**What pressure gives Ru3Mo3P2 (Pm) the lattice parameter c we want?**

The question here is which pressure brings the lattice parameter c of Ru3Mo3P2 (Pm) to 7.533 Å, within 0.001 Å. We answer it with PET-MAD-S 1.6 calculations in UPET. The choice is limited to the settings that can actually be calculated, namely 0, 2, 4 and 6 GPa.

A first calculation at 0 GPa yields 7.549 Å. The value so far is too high. Since pressure usually shortens the lattice parameters, the next setting to try is 4 GPa, which gives 7.533 Å. That is within the tolerance, so the search ends here after two runs.